# SiC (zinc blende): search over thickness of a hydrogen-capped film with (110) faces for a target ionisation energy

Goal: an ionisation energy of 5.042 eV (within 0.004 eV) for SiC (zinc blende), to be reached by adjusting the thickness of a hydrogen-capped film with (110) faces. All runs used PBEsol in SIESTA. The runs were limited to 6.2, 9.2, 12.3 and 15.4 Å. No other settings were possible.

The series began at 12.3 Å, with a result of 5.049 eV.

Since the value was too high and one run gave no direction, the next run was placed at 6.2 Å. Result: 5.137 eV.

Since the last step had gone the wrong way, a run on the other side, at 15.4 Å, was made next. It gave 5.040 eV.

That met the target within the tolerance. The search was closed after three runs.